Finding the thickness of a film with (100) faces that gives LaZnPO (P4/nmm) a desired mean nearest-neighbour distance

We want to find the thickness of a film with (100) faces at which LaZnPO (P4/nmm) has a mean nearest-neighbour distance of 2.316 Å, to within 0.002 Å, using r2SCAN+rVV10 calculations in the unnamed plane-wave code. Calculations are available only at the following settings: 6, 8, 10 and 12 Å.

Starting at 10 Å, the result is 2.344 Å. This is too high, and from one run alone we cannot tell which way to go. A second run at 8 Å gives 2.323 Å. Continuing in the same direction to 6 Å gives 2.316 Å, as the previous step had not gone far enough. With that, the target is met within the tolerance, and the search ends.